Finding the strain along [110] under uniaxial stress that gives SiC (zinc blende) a desired mean nearest-neighbour distance

The question here is at which strain along [110] under uniaxial stress the mean nearest-neighbour distance of SiC (zinc blende) reaches 1.8869 Å, within 0.0002 Å. Calculations with PBEsol in Quantum ESPRESSO are used to answer it. Calculations are available only at the following settings: -2, -1, 0, +1 and +2 %.

Starting at 0 %, the result is 1.8862 Å. The value so far is too low. Since stretching a crystal usually moves its atoms apart, the next setting to try is +2 %, which gives 1.8876 Å. A linear estimate from the last two points puts the target near +1.0 %, so we run at +1 %, the closest setting, and obtain 1.8870 Å. With that, the target is met within the tolerance, and the search ends.